The question is at which biaxial strain in its plane the mean nearest-neighbour distance of InBiTeSe2 (single layer) reaches 2.8709 Å, within 0.0010 Å. I answered it with revPBE+D3 calculations in GPAW 26.7.0. I can only run it at -1, -0.5, 0, +0.5 and +1 %.

I started at 0 %. That gives 2.8647 Å. Right now the value is too low. Since stretching a crystal usually moves its atoms apart, I moved to +1 %. The value there is 2.8758 Å. A linear estimate through the last two runs points to about +0.56 %. +0.5 % is the nearest setting available, and it gives 2.8703 Å. That result meets the target within the tolerance. No further runs are needed.